Screening crystals of space group R-3 that contain oxygen by band gap

Which of these 11 crystals of space group R-3 that contain oxygen reaches a band gap of 0.518 eV, to within 0.100 eV? To find out, we run PBE+U calculations in GPAW 26.7.0, one crystal after another. Before these calculations, the crystal structures had been relaxed with PBE. Each candidate's mean atomic mass is available from the outset and is listed below.

| candidate | mean atomic mass (u) |
|---|---|
| Na2ReMoO6 | 42.4 |
| Cu2IrOsO6 | 60.6 |
| KV2SbO8 | 32.6 |
| Li2ReMoO6 | 39.2 |
| CdFe2Sb2P6O24 | 29.6 |
| CdCo2Sb2P6O24 | 29.8 |
| Ag2ReMoO6 | 59.4 |
| Cu2ReMoO6 | 50.5 |
| Mn3TeO6 | 38.8 |
| KSbP2O8 | 29.2 |
| KSbN2O8 | 26.4 |

For crystals of space group R-3 that contain oxygen, earlier calculations suggest that as mean atomic mass rises, band gap tends to fall. The choice of the next candidate follows this trend.

To begin, we calculate CdFe2Sb2P6O24 and obtain 2.495 eV.

The result is above the target. Next is Cu2ReMoO6, whose mean atomic mass is higher at 50.5 u, and it comes out at 0.000 eV.

A straight line through the last two results puts the target at a mean atomic mass of about 46.2 u. Of the candidates left, Na2ReMoO6 comes nearest with 42.4 u, and it gives 0.000 eV.

Too low, so we pick a candidate with a lower mean atomic mass. Mn3TeO6 has 38.8 u and gives 0.531 eV.

The result lies within the tolerance, which makes this crystal the answer.